Search among 8 films with (110) faces for an electron affinity of 0.85 eV within 0.20 eV, calculating one candidate at a time with PBEsol+D3(BJ) in GPAW 26.7.0. The input structures are PBEsol relaxed structures. Each candidate already has a calculated band gap, listed below.

\begin{tabular}{lrrr}
\hline
candidate & crystal structure & film & band gap (eV) \\
\hline
Na2HF(110) & P4/mmm & 4.7 Å & 3.9 \\
Cd2As2O7(110) & C2/m & 16.4 Å & 1.8 \\
Be3Te2S(110) & – & 12 Å, S at the surface & 2.2 \\
Sr2InPO6(110) & Fm-3m & 10.9 Å & 0.3 \\
Na4H3F(110) & P4/mmm & 11.8 Å & 3.5 \\
Al7Sb2As5(110) & – & 14 Å, Sb at the surface & 0.2 \\
Cd2As2SeO6(110) & – & 11 Å, Se at the surface & 1.6 \\
AlAs(110) & – & 14 Å, As at the surface & 0.7 \\
\hline
\end{tabular}

In earlier results for films with (110) faces, the electron affinity is mostly smaller when the band gap is larger. This is used to pick candidates. Beginning with Sr2InPO6(110), the result is 4.98 eV. This is too high, so a crystal with a larger band gap is taken next: Na4H3F(110), whose band gap is 3.5 eV. It gives 0.80 eV. This crystal lies within tolerance of the target, and the search is complete.